### Search over biaxial strain in the (0001) plane for the volume per atom of Ga2GeTe4 (R3m)

The question was at which biaxial strain in the (0001) plane the volume per atom of Ga2GeTe4 (R3m) reached 25.60 Å³, within 0.03 Å³. It was answered with LDA calculations in CP2K 2026.2. Runs were available for -0.8, 0, +0.8 and +1.6 %, and only for these.

The run at 0 % came first and yielded 25.81 Å³. −0.8 % was run next and gave 25.62 Å³. It lay on the side indicated by physics, since stretching a crystal usually gives it more volume and the value so far had been too high. The search ended here, since the result was within the tolerance.